### Screening crystals that contain barium for a chosen formation energy

I look among 10 crystals that contain barium for one with a formation energy of −1.5241 eV/atom, to within 0.0700 eV/atom. Each candidate is calculated in turn with HSE06 in VASP 6.6.1. Earlier calculations give the following mean nearest-neighbour distance for the candidates:

\begin{tabular}{lrr}
\hline
candidate & structure & mean nearest-neighbour distance (Å) \\
\hline
Ba4BiPSe & I4mm & 3.13 \\
Ba2TiSnO6 & Fm-3m & 2.16 \\
Ba2LaTaO6 & C2/m & 2.18 \\
Ba2BiSbO6 & R-3 & 2.18 \\
BaHfN2 & P4/nmm & 2.22 \\
Ba2LuRuO6 & Fm-3m & 2.17 \\
Ba2HfTiO6 & P4/mmm & 2.17 \\
BaSrScNbO6 & R3 & 2.14 \\
Ba2MgO3 & P-3m1 & 2.52 \\
BaTiSe3 & cubic perovskite & 2.72 \\
\hline
\end{tabular}

Earlier results for crystals that contain barium show that those with a larger mean nearest-neighbour distance mostly have a higher formation energy. I use this to choose the next candidate.

I begin with Ba2BiSbO6 and get −2.0966 eV/atom.

That is below the target. I move to a larger mean nearest-neighbour distance and take Ba2MgO3 (2.52 Å), which gives −2.3763 eV/atom.

For Ba2MgO3 the value went the wrong way despite its mean nearest-neighbour distance, so the rule of thumb does not hold every time. The search continues. Since the value is too low, I pick BaTiSe3, whose mean nearest-neighbour distance is larger at 2.72 Å. Result: −1.5893 eV/atom.

That is the one. I stop here.